**Searching crystals of four elements for a wanted band gap**

The aim is to find, among 11 crystals of four elements, a crystal whose band gap is 4.135 eV within 0.100 eV. We calculate one candidate after another, using PBEsol in GPAW 26.7.0. From earlier calculations, the formation energy of each candidate is already known, and the table below lists these values.

| candidate | formation energy (eV/atom) |
|---|---|
| In2Cd3GeO8 (Cm) | -1.3742 |
| CdNiHg2Pb2 (R-3m) | 0.0987 |
| ZrSnSe2S2 (Cm) | -0.8703 |
| Rb2Mg2SbP (P4mm) | -0.5894 |
| La2TiNiS6 (Fm-3m) | -1.4137 |
| ScGaIn2Te6 (P-6m2) | -0.3057 |
| Cd2SeSO8 (Amm2) | -1.1568 |
| Ba2LaSbO6 (R-3) | -2.6824 |
| CaCo2AsP (I4mm) | -0.7809 |
| Mg6WSeO12 (R-3) | -2.2843 |
| ZnAl2SiN4 (Pm) | -1.0928 |

For crystals of four elements, earlier results suggest that the band gap is mostly smaller where the formation energy is higher. We let this guide the search. For the first candidate, CdNiHg2Pb2, the calculation gives 0.000 eV. The result is below the target, so we pick a crystal with a lower formation energy. Mg6WSeO12, at -2.2843 eV/atom, gives 2.798 eV. Too low, so we move to a lower formation energy and try Ba2LaSbO6 (-2.6824 eV/atom). Its result is 4.191 eV. With this result inside the tolerance, the search has found its crystal after three runs.